# A search of crystals of space group C2 for a prescribed band gap

Among 12 crystals of space group C2, we seek a crystal whose band gap equals 1.447 eV to within 0.200 eV. Candidates are calculated one after the other with PBE0@PBE, using GPAW. The geometries on which these values rest were obtained by relaxation with PBEsol.

For all candidates the mean atomic mass is available in advance. It is listed below.

| candidate | mean atomic mass (u) |
|---|---|
| Ga3In2As5 | 81.34 |
| Na4IrRuO6 | 40.10 |
| Li2TaNbO6 | 38.37 |
| Zn6Te2Se3S | 76.37 |
| GePb2O6 | 64.78 |
| Al4N3F3 | 20.69 |
| CaZn2O3 | 36.47 |
| Si2CO6 | 18.24 |
| AuBiP2O7 | 52.72 |
| MgZn2O3 | 33.84 |
| MgZn4CdO6 | 41.19 |
| Al3In2As5 | 68.52 |

Within crystals of space group C2, those with a higher mean atomic mass have in earlier results mostly shown a smaller band gap. The next candidate is chosen with this in mind. The first calculation, for Al4N3F3, yields a band gap of 5.146 eV. Since the value is too high, the search moves to a higher mean atomic mass and takes AuBiP2O7 (52.72 u), which yields 5.257 eV. The result for AuBiP2O7 moved away from the target, contrary to the rule of thumb, so the mean atomic mass alone does not determine the outcome. The search continues. Since the value is too high, the search moves to a higher mean atomic mass and takes Ga3In2As5 (81.34 u), which yields 1.348 eV. Since this crystal matches the target of 1.447 eV, the search concludes with it.